Our task is to locate the biaxial strain in the (100) plane that brings the strain normal to the plane of TiTa (P4/nmm) to 4.3 %, within 0.4 %, by means of BEEF-vdW calculations in VASP 6.6.1. The admissible settings for a run are -3, -1.5, +1.5 and +3 %. No other values can be treated.

The first run, at +1.5 %, gives −1.9 %. As the value found so far is too low and a crystal that is stretched in a plane usually gets thinner across it, the search continues with −3 %. The result at this setting is 4.6 %. This agrees with the target within the tolerance, and the search concludes. For reference, interpolation between the runs gives about −2.79 % as the setting for exactly 4.3 %.